For 12 crystals of two elements, the question is which one reaches a volume per atom of 19.93 Å³ within 0.60 Å³. One candidate after another is calculated with PBE, using the unnamed code. Listed below is the mean atomic mass of each candidate, known before the search.

| candidate | mean atomic mass (u) |
|---|---|
| SnSe3 (P6_3/mmc) | 89 |
| Sn2Sb3 (R-3c) | 121 |
| SiGe3 (P6/mmm) | 61 |
| Be2H (P4/nmm) | 6 |
| V3Si (Pm-3n) | 45 |
| Rh2C (R-3m) | 73 |
| ScTa2 (P6/mmm) | 136 |
| WS2 (fluorite) | 83 |
| VTl (P4/mmm) | 128 |
| YSi (rock salt) | 58 |
| AgO3 (P6_3/mmc) | 39 |
| NaB5 (Immm) | 13 |

Earlier results for crystals of two elements show that those with a higher mean atomic mass mostly have a larger volume per atom, and this guides the choice.

1. As a starting point, NaB5 is calculated, giving a volume per atom of 8.61 Å³.
2. Since the result falls short of the target, the next candidate is Rh2C, with a higher mean atomic mass of 73 u. Its result is 11.90 Å³.
3. The value is below the target. Moving to a higher mean atomic mass, the search turns to VTl (128 u), which gives 18.51 Å³.
4. Because the last result is too low, ScTa2 is chosen next for its higher mean atomic mass, 136 u. It yields 19.91 Å³.

The result matches the target of 19.93 Å³ within the tolerance, so this is the crystal that was looked for.